Exercise: search 9 films with (110) faces that contain tellurium for an ionisation energy of 5.919 eV. The tolerance is 0.040 eV. We calculate one candidate at a time with r2SCAN in VASP. For each candidate, the band gap is known from earlier work. We list them here.

| candidate | crystal structure | film | band gap (eV) |
|---|---|---|---|
| Pb3TeSe2(110) | P2/m | 11.4 Å | 0.75 |
| MgTe2(110) | Pa-3 | 12.4 Å | 1.21 |
| ZrGeTe4(110) | Cmc2_1 | 3.9 Å | 1.48 |
| Pb2TeSe(110) | P4mm | 9.5 Å | 0.86 |
| ReMoTe2S2(110) | Imm2 | 10.0 Å | 0.22 |
| AgInTe2(110) | I-42d | 4.5 Å | 1.99 |
| MgTe(110) | zinc blende | 6.9 Å | 2.73 |
| MgPb2Te2Se(110) | I4mm | 6.3 Å | 1.00 |
| HgCdTe2(110) | Pmc2_1 | 8.0 Å | 1.33 |

Earlier results for films with (110) faces that contain tellurium show a trend. Those with a larger band gap mostly have a higher ionisation energy. We use this to guide the choice. First we take ZrGeTe4(110). Its ionisation energy is 5.242 eV. We are below the target. We therefore move to a larger band gap. The candidate MgTe(110) has 2.73 eV and gives 5.925 eV. The tolerance is met. We have found the crystal after two runs.